**Screening films with (11-20) faces for a target electron affinity**

The question is which of 13 films with (11-20) faces has an electron affinity of 1.1 eV, to within 0.1 eV. The electron affinity is calculated for one candidate at a time with PBE0@PBE in GPAW. Before these calculations, all structures were relaxed with PBE. From earlier work, the band gap of each candidate is as follows.

```
candidate            crystal structure                    film  band gap (eV)
MgSiN2(11-20)                     P3m1                   4.7 Å            3.5
AlAs(11-20)                   wurtzite                   8.1 Å            3.1
MgPbSeS(11-20)                     R3m                   8.1 Å            3.3
Li2NbBiO6(11-20)                   R-3                  10.5 Å            2.8
BaHgO2(11-20)                     R-3m                   4.2 Å            4.9
GaInN2(11-20)                        –  7 Å, Ga at the surface            2.4
NaLaSeO(11-20)                     R3m                  16.0 Å            3.2
LaLuO3(11-20)                        –  8 Å, La at the surface            5.1
NaBiF4(11-20)                     R-3m                   6.2 Å            6.0
Sr3Hg2PbCl12(11-20)                  –  8 Å, Hg at the surface            4.3
Al2GaAsP2(11-20)                  P3m1                   3.9 Å            3.5
SrCaTeS(11-20)                     R3m                   8.8 Å            3.5
SiC(11-20)                    wurtzite         4.6 Å, H-capped            5.4
```

Earlier results for films with (11-20) faces show that those with a larger band gap mostly have a smaller electron affinity, which guides the choice here. A first run on AlAs(11-20) returns an electron affinity of 3.2 eV. Too high. Moving to a larger band gap, we try BaHgO2(11-20) (4.9 eV), which gives 1.5 eV. Linear estimate from the last two results: a band gap of about 5.3 eV. The closest remaining candidate is SiC(11-20), at 5.4 eV, which gives 1.1 eV. That is the one. Three runs in all.